Pt3IrSi4 (Pm): finding the share of Si replaced by Ga that gives a chosen lattice parameter c

For Pt3IrSi4 (Pm), the lattice parameter c depends on the share of Si replaced by Ga. Runs with r2SCAN in VASP 6.6.1 are used to find where it equals 6.0537 Å, within 0.0080 Å. Runs are possible at 0, 6.25, 12.5 and 25 % and at no other setting.

At 25 %, the calculation yields 6.1437 Å. The opening run sat at one end of the range of settings. Its value is too high. This leaves only the settings on one side. The search continues with 12.5 %, which yields 6.0579 Å. This meets the target of 6.0537 Å within the tolerance. The search stops after two runs.